Determination of the biaxial strain in the (001) plane that gives TiWO4 (I-4m2) a prescribed mean nearest-neighbour distance

For TiWO4 (I-4m2), the biaxial strain in the (001) plane is sought at which the mean nearest-neighbour distance equals 1.93 Å, within 0.01 Å. Calculations with PBE, carried out in the unnamed code, provide the answer. The available settings are restricted to -2, -1, 0, +1 and +2 %, and no intermediate values can be computed.

The first run, at 0 %, gives 1.97 Å.

At this stage the result is too high. It is known that stretching a crystal usually moves its atoms apart, and the search therefore moves to −2 %, where the value is 1.93 Å. The result is thus close enough to the target, and the search is complete after two runs.